At which biaxial strain in the (001) plane the Fermi velocity of TiN (rock salt) comes to 6.597 ×10⁵ m/s, within 0.040 ×10⁵ m/s, is settled here by calculations with revPBE in FLEUR. Relaxed structures were taken from a prior step with PBE. Only the settings -3, -1.5, 0, +1.5 and +3 % were available for the runs.

At 0 %, the first run yields 7.028 ×10⁵ m/s.

This is too high, and a single run does not show which way to go, so a second run is made at +1.5 %. It gives 6.815 ×10⁵ m/s.

The last two runs, joined by a straight line, place the target at about +3.0 %. At +3 %, the nearest setting to that, the result is 6.611 ×10⁵ m/s.

The tolerance is satisfied at this point, which concludes the search.